Let's find, for Ga2Cu2Se3S (C2), the pressure at which the volume per atom is 20.772 Å³, allowing 0.050 Å³ either way. The calculations are done with HSE06 in the unnamed plane-wave code. The runs available to us cover 0, 1, 2, 3 and 4 GPa, and nothing in between.

Starting with 0 GPa, the result is 21.314 Å³. Here is the reasoning. The value is too high, and pressure lowers the volume per atom. Following that, we pick 2 GPa and get 20.738 Å³. That is within the tolerance, so we stop.